We search 12 crystals of space group P-6m2 for an elastic constant C44 of 42 GPa within 3 GPa, computing one candidate at a time with PET-OMat-S in UPET. We start from known values. The next table gives the mean nearest-neighbour distance of each candidate from earlier work.

| candidate | mean nearest-neighbour distance (Å) |
|---|---|
| HfCo6Si3Ge3 | 2.3902 |
| Co2SbP | 2.3905 |
| Co3Ag | 2.4832 |
| ScNbInC | 2.4525 |
| Ta4Cr3WN8 | 2.1315 |
| Co2CuAg | 2.5619 |
| Ni2CuPt | 2.5480 |
| Ru4SiGe | 2.5016 |
| Cr3Fe3Sn2 | 2.4953 |
| TiMn6Al3As3 | 2.5337 |
| TiNbInC | 2.3768 |
| Sr3Te2Se | 3.2875 |

Earlier results for crystals of space group P-6m2 show that a larger mean nearest-neighbour distance mostly goes with a lower elastic constant C44. We use this to choose the next candidate. The search begins with Ru4SiGe. The calculation yields an elastic constant C44 of 24 GPa. Too low, so you choose HfCo6Si3Ge3, whose mean nearest-neighbour distance is smaller at 2.3902 Å. The calculation gives 93 GPa. The last two points suggest, on a straight line, a mean nearest-neighbour distance of roughly 2.4725 Å. Among the remaining crystals Co3Ag is closest, at 2.4832 Å. Its result is 41 GPa. That matches the target of 42 GPa, and the search ends after three runs.